Question: at which strain along [010] under uniaxial stress does the transverse strain of MgCd2HgSe4 (Pmm2) reach 1.0 %, within 0.1 %? Calculations with MACE-MPA-0 in MACE 0.3.16 answer it. Settings are limited to -3, -1.5, +1.5 and +3 %.

The first run, at +3 %, gives -1.0 %. The value so far is too low. Since a crystal that is stretched in one direction usually shrinks across it, the next run uses -1.5 %, which gives 0.5 %. A straight line through the two latest runs hits the target at about -3.0 %. At -3 %, the nearest available setting, the result is 1.0 %. The target, 1.0 %, is reached within tolerance, so the search ends here after three runs.